Target formation energy of PdPtSi (P-62m): scan in share of Si replaced by Ge

Target: formation energy of PdPtSi (P-62m) equal to -0.73 eV/atom (tolerance 0.01 eV/atom). Varied: share of Si replaced by Ge. Method: PBEsol, GPAW 26.7.0. Runs exist for 0, 33.3, 66.7 and 100 % only. Other settings are not covered.

At 100 %, the first calculation yields -0.52 eV/atom. 66.7 % is run second. The first run used an extreme setting and gave too high a value, which leaves only settings on one side. The value for 66.7 % is -0.59 eV/atom. A straight line through the last two runs reaches the target at about 0 %. The nearest available setting is 0 %, which gives -0.75 eV/atom. Since the target is bracketed by 0 % and 66.7 %, 33.3 % is tried next. It gives -0.69 eV/atom. Result: no setting within the tolerance. Neighbouring settings 0 % and 33.3 % give values on either side of -0.73 eV/atom. The nearer one is 0 %, at -0.75 eV/atom. Interpolating linearly, -0.73 eV/atom would be reached at about 11 %.